### Finding a set maximum zone-centre phonon frequency without LO shift among crystals that contain zinc

Among 9 crystals that contain zinc, which one has a maximum zone-centre phonon frequency without LO shift of 273 cm⁻¹, within 20 cm⁻¹? CHGNet 0.3.0 calculations in the chgnet package are run for one candidate at a time.

From earlier calculations, the candidates have the following values of volume per atom.

```
candidate,structure,volume per atom (Å³)
ZnCdTe2,P-4m2,32.8
ZnS,NiAs type,16.8
ZnAg3,Cu3Au type,17.2
ZnAl,Pmma,15.8
LiZnAs,half-Heusler,17.8
ZnHgSeS,R3m,25.3
ZnCdTe2,P3m1,32.7
ZnCdW2O8,P2,12.4
Y2ZnNiO6,R-3,11.1
```

For crystals that contain zinc, earlier results indicate that the maximum zone-centre phonon frequency without LO shift is mostly lower where the volume per atom is larger. The search uses this to decide which candidate to try. The search starts with ZnAg3. The result is 156 cm⁻¹. The result is below the target. ZnCdW2O8 has a smaller volume per atom (12.4 Å³) and is tried next. It gives 827 cm⁻¹. A straight line through the last two results puts the target at a volume per atom of about 16.4 Å³. Of the candidates left, ZnS comes nearest, with 16.8 Å³. It gives 242 cm⁻¹. The last two results, joined by a straight line, point to a volume per atom of about 16.6 Å³. ZnAl, at 15.8 Å³, is the closest left. It gives 261 cm⁻¹. This is the one that was looked for, with the target of 273 cm⁻¹ met.